For TaAl3 (I4/mmm), which strain along [001] under uniaxial stress gives a density of 7.20 g/cm³, within 0.01 g/cm³? We answer this with calculations in VASP 6.6.1, using LDA. The choice of settings is limited to -2, -1, 0, +1 and +2 %, and no further values can be calculated.

Starting at 0 %, we obtain 7.11 g/cm³. The value so far is too low. Since stretching a crystal usually lowers its density, the next setting to try is −2 %, which gives 7.20 g/cm³. This is within the tolerance of the target, and the search is complete.